This entry follows a search through 15 crystals of three elements for a band gap of 2.461 eV, within 0.200 eV. Each candidate is calculated in turn with SCAN, using VASP 6.6.1. These calculations start from structures that were relaxed with PBEsol beforehand.

The candidates and their known values of mean atomic mass are listed below.

| candidate | structure | mean atomic mass (u) |
|---|---|---|
| CePt2Si2 | P4/nmm | 117.3 |
| Fe6CoPt | Amm2 | 73.6 |
| Cs3RbH4 | Pm-3m | 61.0 |
| Eu2TeS | R-3m | 115.9 |
| HfSn3O8 | Cmmm | 55.2 |
| HfTi2O6 | C2 | 41.1 |
| In4Sb3P | P3m1 | 106.9 |
| Al2InN3 | Cm | 35.1 |
| Fe2Ni9Pt | Cmmm | 69.6 |
| Mg7Se2S5 | I-4m2 | 34.9 |
| Hg2SeS | P3m1 | 128.1 |
| Si5GeN8 | Pm | 23.2 |
| ZrHfO4 | P-4m2 | 55.6 |
| AlIn3O6 | R32 | 46.7 |
| Ga3AgSn | R3m | 87.1 |

Since earlier results for crystals of three elements show a higher mean atomic mass mostly going with a smaller band gap, the search follows that pattern when choosing candidates. First up is HfTi2O6. Its band gap comes out at 4.278 eV. The result is above the target, so the next candidate should have a higher mean atomic mass. Fe6CoPt, with 73.6 u, comes out at 0.000 eV. A linear estimate from the last two results points to a mean atomic mass of about 54.9 u. The closest remaining candidate is HfSn3O8, at 55.2 u, and it gives 2.440 eV. This is the crystal the search was after, found after three runs.